# Screening films that contain niobium for a target density of states near the Fermi level

A search was undertaken among 13 films that contain niobium for a density of states near the Fermi level of 0.977 states/eV per atom, within 0.030 states/eV per atom. Candidates are treated individually, with r2SCAN in the unnamed plane-wave code. The mean nearest-neighbour distance of each candidate is known from earlier calculations and is listed below.

```
candidate           crystal structure                    film  mean nearest-neighbour distance (Å)
HfNbO4(001)                    I4_1/a                   5.2 Å                                 1.95
HfTa3NbC5(100)                      –  9 Å, Hf at the surface                                 2.13
Nb2W(001)                      I4/mmm                  14.6 Å                                 2.76
Ta5Nb10P6N9(10-10)                  –   7 Å, P at the surface                                 2.26
Nb8In(100)                     I4/mmm                   9.8 Å                                 2.74
NbN(110)                  zinc blende                  10.1 Å                                 2.01
TaNbAsP(100)                     Imm2                   6.7 Å                                 2.48
Ta2Nb4C3(100)                    C2/m                   8.1 Å                                 2.14
NbNi4P2(001)                 P4_2/mnm                   7.0 Å                                 2.25
TiTaNb2C4(110)                   P4mm                  11.1 Å                                 2.14
Nb2VSn(010)                      Ama2                   3.7 Å                                 2.55
Nb2Ni(101)                     I4/mcm                  11.4 Å                                 2.53
Sc2Nb2AgAu(010)                    Cm                   9.1 Å                                 2.75
```

Earlier results for films that contain niobium show that those with a larger mean nearest-neighbour distance mostly have a higher density of states near the Fermi level, and this guides the choice of candidates.

1. The first candidate is Nb8In(100), whose density of states near the Fermi level comes out as 1.125 states/eV per atom.
2. Since the value exceeds the target, the next candidate was chosen with a smaller mean nearest-neighbour distance. This is Nb2VSn(010), at 2.55 Å, and the result was 0.959 states/eV per atom.

This identifies the crystal sought, and no further candidates need to be examined.